Target: an elastic constant C44 of 117.06 GPa ± 3.00 GPa, sought among 8 crystals of the CsCl type. Each candidate is a separate PET-OMAD-S calculation in UPET.

For each candidate, the volume per atom is already known from earlier calculations and is given here.

| candidate | volume per atom (Å³) |
|---|---|
| ZrOs | 17.131 |
| LiPb | 21.601 |
| HfOs | 16.757 |
| TiBe | 12.280 |
| ZnAu | 15.267 |
| ZnCu | 12.310 |
| LuHg | 23.146 |
| TiOs | 14.336 |

Earlier results for crystals of the CsCl type show that those with a larger volume per atom mostly have a lower elastic constant C44, and this guided the choice of candidates.

LiPb is calculated first and gives 13.37 GPa. With the result too low, the next choice is TiBe, which has a smaller volume per atom (12.280 Å³). The calculation gives 114.99 GPa. This crystal is therefore the one sought, and the search ends here.